At which pressure does the mean nearest-neighbour distance of Zr4In2BO (P-3m1) reach 2.4770 Å, within 0.0020 Å? I answer this with PBEsol calculations in the unnamed plane-wave code. For this exercise, runs are possible at 0, 2, 4, 6 and 8 GPa only.

Starting at 0 GPa, I obtain 2.5011 Å.

The current result is too high. I use the fact that pressure usually brings the atoms closer together to choose the side, and run 2 GPa. The result is 2.4891 Å.

I fit a straight line to the last two runs and read off about 4.0 GPa. The run at 4 GPa, the nearest available setting, gives 2.4783 Å.

This is within the tolerance of the target, so I stop here after three runs.